Question: which of 16 crystals of four elements has a transverse speed of sound of 4.457 km/s, within 0.090 km/s? The transverse speed of sound is calculated for one candidate at a time, with PET-OMat-S in UPET. Earlier calculations give the volume per atom of each candidate:

| candidate | structure | volume per atom (Å³) |
|---|---|---|
| Mg2Hg2TeSe3 | R3m | 30.55 |
| HfV2WN4 | P3m1 | 9.89 |
| Zr10CuAuSn6 | P-31m | 21.65 |
| MnCr3Co4Ge4 | C2/m | 12.24 |
| Cr2Cu2AsP | P4mm | 13.15 |
| Li2NiP2O7 | Imma | 12.80 |
| TiNbCr2N2 | P4mm | 10.94 |
| NiIrRu2Si8 | P2/m | 14.93 |
| GaIn4Sb2P3 | Imm2 | 28.98 |
| Al2Ga4Sb3P3 | Pm | 25.27 |
| MnFe4CoPt2 | P-6m2 | 12.76 |
| ZnAlAsS | R3m | 21.95 |
| TiCrSiC | R3m | 11.94 |
| ScGaIn2O6 | P-6m2 | 12.63 |
| ZrHf2TiN4 | Cm | 11.34 |
| Si2BiSbO8 | I-4m2 | 12.21 |

Choice of candidate uses a trend from earlier results: among crystals of four elements, those with a larger volume per atom mostly have a lower transverse speed of sound. The first calculation, for Si2BiSbO8, gives 3.229 km/s. To bring the value up, HfV2WN4 is chosen (volume per atom 9.89 Å³, smaller). Result: 4.413 km/s. It meets the target of 4.457 km/s. This is the crystal sought.